**The biaxial strain in the (001) plane at which Al2GaAs2P (I-4m2) reaches a set volume per atom**

The task is to find the biaxial strain in the (001) plane at which the volume per atom of Al2GaAs2P (I-4m2) reaches 22.58 Å³, within 0.03 Å³. Calculations with PET-OMAD-S in UPET answer this. Calculations are available only at 0, +1, +2 and +3 %.

Run 1 is at 0 % and gives 21.98 Å³. A result that is too low calls for a change of setting. The change is chosen because stretching a crystal usually gives it more volume. +1 % is taken next. It yields 22.19 Å³. A linear estimate gives about +2.9 %. The run is made at +3 %, as close as the settings allow. The result is 22.57 Å³. This is within the tolerance. The search ends here.